The task is to locate the strain along [0001] under uniaxial stress for which the density of ZrTa6C7 (R-3m) equals 13.523 g/cm³, with a tolerance of 0.010 g/cm³. All runs use PBEsol in the unnamed code. Runs can be carried out at -2, -1, 0, +1 and +2 %, and at no other settings.

Starting at -1 %, the calculation returns 13.466 g/cm³. It is known that stretching a crystal usually lowers its density. With the current value too low, the search therefore continues at -2 %, where the result is 13.528 g/cm³. With this value inside the tolerance, no further runs are needed.